Here the aim is to find, among 12 crystals of space group P-6m2 that contain oxygen, one with a band gap of 3.000 eV, within 0.100 eV. The calculations use PBE in Quantum ESPRESSO and cover one candidate at a time.

Earlier calculations give the mean nearest-neighbour distance for every candidate. They are listed below.

| candidate | mean nearest-neighbour distance (Å) |
|---|---|
| Y2ScAlO6 | 2.03 |
| LiScO2 | 2.06 |
| KCdCO3F | 1.78 |
| Nb2CO | 2.25 |
| Cs6IClO2 | 3.08 |
| Mg2ZnO3 | 2.03 |
| KCa4AsO3 | 2.38 |
| ScAlAg2O4 | 2.06 |
| Y2GaInO6 | 2.08 |
| K2Zn2CO | 2.41 |
| Ca5ZnO6 | 2.24 |
| Sc2CO | 2.20 |

The choice is guided by earlier results. For crystals of space group P-6m2 that contain oxygen, those with a larger mean nearest-neighbour distance mostly show a smaller band gap. The first candidate is Ca5ZnO6. Its band gap comes out as 2.355 eV. The value is too low. So the search moves to a smaller mean nearest-neighbour distance. The next candidate is LiScO2 (2.06 Å), which gives 3.054 eV. The value is close enough to 3.000 eV. This crystal is therefore the answer.